Screening crystals of space group P-3m1 for one particular mean nearest-neighbour distance

The task is to find, among 15 crystals of space group P-3m1, one with a mean nearest-neighbour distance of 2.7714 Å, give or take 0.0400 Å. Each candidate is calculated in turn with vdW-DF-cx in SIESTA.

The mean atomic mass of each candidate is known in advance, as the table shows:

```
candidate  mean atomic mass (u)
AlIn2As3                   80.2
Cu5Au3Sn8                 116.1
SnTeSe                    108.4
ZrTaC2                     74.0
CdAuSn2                   136.7
ZrMo2O8                    37.4
Co2NiSi6                   38.3
K2PtF6                     43.0
AuSn2Sb                   139.0
Hf3Se2S4                   91.3
NbWS4                      67.5
La2O3                      65.2
BaGa2H2                    55.8
InAuSn2                   137.3
CsRbCl2                    72.3
```

Past calculations on crystals of space group P-3m1 point to a trend. A higher mean atomic mass mostly comes with a larger mean nearest-neighbour distance. This guides the choice of candidates.

The first candidate is Co2NiSi6. Its mean nearest-neighbour distance comes out at 2.3024 Å. The result falls short. We turn to a crystal with a higher mean atomic mass: AlIn2As3, at 80.2 u. Its result is 2.7637 Å. That makes this crystal the answer. It took two runs to find it.